Here I try to find, out of 12 crystals that contain vanadium, one whose volume per atom is 18.587 Å³ within 0.300 Å³. Each candidate is calculated separately with PBEsol in the unnamed plane-wave code. The mean atomic mass of each candidate is already known and is listed below.

| candidate | mean atomic mass (u) |
|---|---|
| TiVO4 (P2_12_12_1) | 27 |
| ZrV3Si8 (Cm) | 39 |
| TaVGe (P3m1) | 102 |
| ErV (WC type) | 109 |
| TaVMoO8 (Cm) | 41 |
| NbV2WO8 (Imm2) | 42 |
| ZrVN2 (P-3m1) | 43 |
| V2C (CdI2 type) | 38 |
| ZrVW2N2 (Amm2) | 90 |
| VSb2 (I4/mcm) | 98 |
| TiV2Si6 (C222) | 35 |
| V2Mn2SiGe (P4mm) | 52 |

In earlier results for crystals that contain vanadium, the volume per atom mostly rises with the mean atomic mass, so a higher mean atomic mass points to a larger volume per atom. I picked candidates on that basis. For V2Mn2SiGe, the first candidate, I get 12.662 Å³. The result is too low. I move to a higher mean atomic mass and try ErV (109 u), which gives 18.760 Å³. With this result, the search is complete. This is the crystal I was after.